# Finding the pressure that gives Al2GaBN4 (Pmm2) a target volume per atom

This section searches for the pressure at which Al2GaBN4 (Pmm2) has a volume per atom of 12.10 Å³, within 0.10 Å³. The runs use rev-vdW-DF2 in VASP. No values are stored for settings other than 0, 2, 4 and 8 GPa.

At 8 GPa, the starting run gives 11.40 Å³.

It is known that pressure lowers the volume per atom. With the current value too low, the next setting is 2 GPa, and it gives 12.67 Å³.

A linear estimate from the previous two runs gives about 4.7 GPa. Next comes 4 GPa, the nearest available setting, with 12.12 Å³.

That is within the tolerance. The setting sought is 4 GPa, with 12.12 Å³, found after three runs.